For WMo2S6 (single layer), we look for the biaxial strain in its plane at which the mean nearest-neighbour distance equals 2.409 Å within 0.001 Å. Each run uses CHGNet 0.3.0+D3(BJ) in the chgnet package. Our calculations admit no settings other than 0, +0.8, +1.6 and +2.4 %.

We begin at +0.8 % and obtain 2.413 Å.

So far the value is too high. Given that stretching a crystal usually moves its atoms apart, the search turns to 0 %, where the calculation yields 2.408 Å.

This meets the target 2.409 Å within the tolerance and ends the search after two runs.